We ask at which biaxial strain in the (11-20) plane the density of Ga2SbAs (R3m) reaches 5.062 g/cm³, within 0.009 g/cm³. We answer this with PET-OMat-S calculations in UPET. Calculations are available only at 0, +0.8, +1.6 and +2.4 %.

The initial setting is 0 %. It yields 5.186 g/cm³.

The result to date is too high. The next step follows from the fact that stretching a crystal usually lowers its density. Setting +1.6 % gives 5.063 g/cm³.

The target, 5.062 g/cm³, is thus met within the tolerance. In total the search took two runs.